# Which of the crystals of space group Cmmm that contain tellurium has the wanted density?

Which of these 10 crystals of space group Cmmm that contain tellurium has a density of 5.094 g/cm³, within 0.100 g/cm³? To answer that, the candidates were calculated one at a time with PBE in the unnamed code. The table below gives the mean atomic mass of each candidate, which was known in advance.

| candidate | mean atomic mass (u) |
|---|---|
| BeTe | 68.3 |
| Ga2GeTeSe | 83.7 |
| Ge3Te2S | 84.2 |
| ScSbTe3 | 109.9 |
| Sc2GeTe5 | 100.1 |
| Si5Te | 44.7 |
| ZnTe3O | 92.8 |
| K4TeBr2 | 63.4 |
| TeSe3 | 91.1 |
| ZnBe4Te | 38.2 |

Earlier results for crystals of space group Cmmm that contain tellurium show that those with a higher mean atomic mass mostly have a higher density. That gives a sensible way to choose which candidate to try. The search begins with ZnTe3O. Its density is 6.196 g/cm³. That is too high, so the next candidate should have a lower mean atomic mass: BeTe, with a mean atomic mass of 68.3 u. It gives 3.707 g/cm³. Drawing a straight line through the last two points, the target should lie near a mean atomic mass of 82.0 u. The closest remaining candidate is Ga2GeTeSe at 83.7 u, which gives 4.253 g/cm³. This is less than the target, which points toward a higher mean atomic mass. TeSe3, with 91.1 u, gives 6.031 g/cm³. The last two results, joined by a straight line, reach the target at a mean atomic mass near 87.2 u. Ge3Te2S is the nearest remaining candidate, at 84.2 u, and comes out at 4.549 g/cm³. So the search ends here with no hit. It is worth seeing how that conclusion is reached. The results and the guiding rule together say the wanted crystal should have a mean atomic mass between 84.2 u and 91.1 u, and when I checked the candidates we had not run yet, none of them fell between those values. The closest result was Ge3Te2S's, at 4.549 g/cm³.